To determine at which share of O replaced by S the lattice parameter a of Ca3SiO (Imma) comes to 6.722 Å (within 0.010 Å), we performed a series of r2SCAN calculations with the unnamed code. Runs can be carried out only at 0, 8.33, 12.5 and 25 %, with no intermediate settings.

The search starts at 0 % with a result of 6.636 Å. With the first run placed at one end of the range of settings and its result too low, all remaining candidates lie on a single side. Among them, 8.33 % comes next, and it gives 6.689 Å. From a straight line through the last two points, the target should lie at roughly 13.5 %. The run at 12.5 %, the nearest setting available, yields 6.717 Å. The value is within the tolerance, which ends the search.

A full record of these runs, arranged in the order in which they were performed, is given in the table that follows.

\begin{tabular}{lr}
\hline
share replaced (\%) & a (Å) \\
\hline
0 & 6.636 \\
8.33 & 6.689 \\
12.5 & 6.717 \\
\hline
\end{tabular}